The search concerns MoGe2 (I4/mmm): which biaxial strain in the (001) plane gives a density of 8.960 g/cm³, within 0.010 g/cm³? It is carried out with PBEsol in VASP. Runs are restricted to the settings -1, -0.5, 0, +0.5 and +1 %.

At 0 %, the first result is 8.987 g/cm³. The value so far is too high. Since stretching a crystal usually lowers its density, +0.5 % was run next. It gave 8.919 g/cm³. 0 % and +0.5 % are neighbouring settings. The target of 8.960 g/cm³ lies between their results, but neither is within the tolerance. The closest is 0 %, with 8.987 g/cm³. Linear interpolation between the two results puts the target at about +0.20 %.